Picking out one of the crystals with the rock-salt structure by its density

Which of these 10 crystals with the rock-salt structure has a density of 6.2 g/cm³, within 0.2 g/cm³? I calculated the density one candidate at a time with rev-vdW-DF2 in VASP 6.6.1. Each candidate's mean atomic mass is already available. The list:

| candidate | mean atomic mass (u) |
|---|---|
| CdO | 64.2 |
| NaH | 12.0 |
| AlCl | 31.2 |
| InTe | 121.2 |
| NaI | 74.9 |
| PbTe | 167.4 |
| ZrS | 61.6 |
| InPd | 110.6 |
| PbSe | 143.1 |
| GdS | 94.7 |

For crystals with the rock-salt structure, previous results show the density is mostly higher where the mean atomic mass is higher. We use this to pick the next candidate. The first run is for CdO: 8.0 g/cm³. Too high. Going to a lower mean atomic mass, I picked AlCl (31.2 u), which gives 1.9 g/cm³. A linear estimate from the two most recent results suggests a mean atomic mass of approximately 54.5 u. The nearest remaining candidate is ZrS, with 61.6 u, which yields 5.8 g/cm³. Nothing found after three runs. The goal was 6.2 g/cm³, and the results point to a mean atomic mass somewhere between 61.6 u and 64.2 u. No candidate left to try sits in that range. The nearest value came from ZrS, with 5.8 g/cm³.